Here the goal is a band gap of 5.63 eV, to within 0.20 eV, and the candidates are 9 crystals of space group R-3c. Using HSE06 in the unnamed code, we calculate them one at a time.

Earlier calculations already give the formation energy of each candidate, as listed below.

| candidate | formation energy (eV/atom) |
|---|---|
| Gd2O3 | -3.502 |
| LaGaO3 | -2.797 |
| Y2O3 | -3.689 |
| Ni3C | 0.117 |
| LuGaO3 | -2.716 |
| CuAg2Sn3 | 0.084 |
| TeO3 | -0.778 |
| Pd3C | 0.074 |
| Cu2AgSn3 | 0.049 |

The choice is guided by a pattern seen earlier in crystals of space group R-3c. Those whose formation energy is higher mostly have a smaller band gap.

First up is TeO3, and its band gap is 3.01 eV. That is too low, so the next pick has a lower formation energy: LuGaO3, at -2.716 eV/atom. It gives 5.60 eV. That settles it: this crystal is the one we were after.